This search went through 11 crystals that contain carbon to find one with a product of resistivity and mean free path of 20.9 ×10⁻¹⁶ Ω m², within 1.0 ×10⁻¹⁶ Ω m², with the product of resistivity and mean free path obtained for each candidate in turn from PBE calculations in VASP 6.6.1. For each candidate, the Fermi velocity was available from previous calculations. These values are listed here.

```
candidate        mean Fermi velocity (×10⁵ m/s)
NbWCN (P3m1)                               3.81
Nb2CO (P3m1)                               2.77
TiTaC2 (P4/mmm)                            6.84
TaC (rock salt)                            9.47
TiNbC2 (R-3m)                              6.07
NbRuCN (P3m1)                              3.01
NbAlC2 (P3m1)                              4.09
TaC2 (P6/mmm)                              7.68
VWCN (R3m)                                 4.44
LuNiC2 (Amm2)                              3.94
TaNbC2 (P-3m1)                             4.19
```

For crystals that contain carbon, earlier results had shown that the Fermi velocity and the product of resistivity and mean free path mostly moved in opposite directions, with a higher Fermi velocity giving a smaller product of resistivity and mean free path. We relied on this when choosing.

The calculation for the first candidate, TiNbC2, gave 10.0 ×10⁻¹⁶ Ω m².

With the result too low, we chose TaNbC2, whose Fermi velocity of 4.19 ×10⁵ m/s was lower. Its calculation gave 11.3 ×10⁻¹⁶ Ω m².

Since the value was too low, the next candidate had a lower Fermi velocity. This was Nb2CO, with a Fermi velocity of 2.77 ×10⁵ m/s, and it gave 33.5 ×10⁻¹⁶ Ω m².

The last two results, joined by a straight line, suggested a Fermi velocity of about 3.58 ×10⁵ m/s. The next run was therefore for NbWCN, at 3.81 ×10⁵ m/s, and gave 21.3 ×10⁻¹⁶ Ω m².

This was the crystal in question, found after four runs.